## A target transverse speed of sound among crystals that contain calcium

Which of 14 crystals that contain calcium has a transverse speed of sound of 3.46 km/s? A deviation of up to 0.10 km/s is accepted. The transverse speed of sound is computed with MACE-MPA-0 in MACE, for one crystal after another.

For all candidates, the mean atomic mass is known in advance. It is listed in the following table.

| candidate | mean atomic mass (u) |
|---|---|
| CaZnPt3O8 (R3m) | 63 |
| CaBi2O6 (P4_2/mnm) | 62 |
| Ca2ScRuO6 (C2/m) | 32 |
| BaCaLi2H6 (Fm-3m) | 20 |
| Ca6Ge2SO (C2/m) | 43 |
| CaHfTiPbO6 (Pm) | 57 |
| CaMgSi2O6 (R-3) | 22 |
| CsCaI3 (Cmcm) | 111 |
| CaHfPd4P4 (C2/m) | 77 |
| BaCaTa2O6 (P4/mmm) | 64 |
| BaCaSn2O6 (Fm-3m) | 51 |
| CaPt3PbO8 (R3m) | 74 |
| CaZrP2 (R-3m) | 48 |
| Sr2CaTe3 (P-3m1) | 100 |

Earlier results for crystals that contain calcium show that those with a higher mean atomic mass mostly have a lower transverse speed of sound. This guides the choice of candidates.

The search starts with CaZnPt3O8. The result is 1.98 km/s.

The value is too low. CaMgSi2O6 is calculated next, because its mean atomic mass of 22 u is lower. The result is 4.85 km/s.

Fitting a straight line to the last two results gives a mean atomic mass of about 42 u. Of the candidates left, Ca6Ge2SO is closest, with 43 u. It yields 2.68 km/s.

The linear estimate through the last two points is a mean atomic mass of about 35 u. No remaining candidate matches it exactly. Ca2ScRuO6 is nearest, at 32 u, and gives 3.80 km/s.

The interval for the wanted mean atomic mass is now bounded by 32 u and 43 u. This interval follows from the results so far and the search rule. No untried candidate lies inside it, so the search ends here. In total, four runs were made. The nearest value came from Ca2ScRuO6, at 3.80 km/s.